Here 11 crystals that contain yttrium are screened for a volume per atom of 13.344 Å³, within 0.500 Å³. The volume per atom of each candidate is computed separately with PBE in VASP.

Each candidate's mean atomic mass is already available. The values are given below.

| candidate | structure | mean atomic mass (u) |
|---|---|---|
| YPd2Si2 | I4/mmm | 72 |
| TbY2FeGe2 | Pnma | 90 |
| LaYO3 | Cm | 55 |
| YFeNi4Se8 | F-43m | 72 |
| Y2GaInN4 | I-4m2 | 52 |
| Y3PbC | Pm-3m | 97 |
| YMn8Ni4 | I4/mmm | 59 |
| Y6MnCoSn | Immm | 85 |
| Y2ScAl2N5 | C2/m | 35 |
| YSc3In2N6 | Pmm2 | 45 |
| Y3Al2 | P4_2/mnm | 64 |

Among crystals that contain yttrium, a higher mean atomic mass mostly goes with a larger volume per atom, as earlier results show. The search uses this to choose the next candidate.

The first candidate is LaYO3. Its volume per atom comes out as 15.447 Å³.

The result is above the target. The next candidate, YSc3In2N6, has a lower mean atomic mass of 45 u and gives 12.602 Å³.

A straight line through the last two points indicates a mean atomic mass of about 48 u, and Y2GaInN4, whose mean atomic mass of 52 u is the nearest among the rest, returns 13.339 Å³.

With this result, the target of 13.344 Å³ is met within the tolerance. The crystal sought has thus been found.